**Adjusting the strain along [11-20] under uniaxial stress to set the mean nearest-neighbour distance of ZrNb5CN5 (P3m1)**

Calculations at the PET-OMat-S level in UPET were used to locate the strain along [11-20] under uniaxial stress at which ZrNb5CN5 (P3m1) attains a mean nearest-neighbour distance of 2.2147 Å, to within 0.0006 Å. Runs can be carried out only at 0, +1, +2 and +3 %, with no intermediate settings.

A first calculation at 0 % gives a value of 2.2227 Å. With the first run placed at one end of the range of settings and its result too high, all remaining candidates lie on a single side. Among them, +1 % comes next, and it gives 2.2187 Å.

A straight line through the last two runs reaches the target at about +2.0 %. The nearest available setting is +2 %, which gives 2.2145 Å. The result lies close enough to 2.2147 Å to fall within the tolerance, and no further runs are needed.